## Controlling the formation energy of Al4CO4 (Cmc2_1) through the share of Al replaced by Ga

To locate the share of Al replaced by Ga giving a formation energy of -1.51 eV/atom (within 0.04 eV/atom) for Al4CO4 (Cmc2_1), a series of PBEsol calculations was run in VASP. The grid of settings comprised 0, 37.5, 50, 87.5 and 100 % only.

A first calculation was made at 0 % and gave -2.33 eV/atom.

Since the result from the extreme setting used first was too low, all remaining candidates lay on one side of it. The run with 37.5 % followed and yielded -1.98 eV/atom.

A straight line through the last two runs reached the target at about 88 %. The nearest available setting was 87.5 %, which gave -1.52 eV/atom.

With this result inside the tolerance, the search ended.

All runs described above are listed in the table below in the order in which they were performed.

\begin{tabular}{lr}
\hline
share replaced (\%) & formation energy (eV/atom) \\
\hline
0 & -2.33 \\
37.5 & -1.98 \\
87.5 & -1.52 \\
\hline
\end{tabular}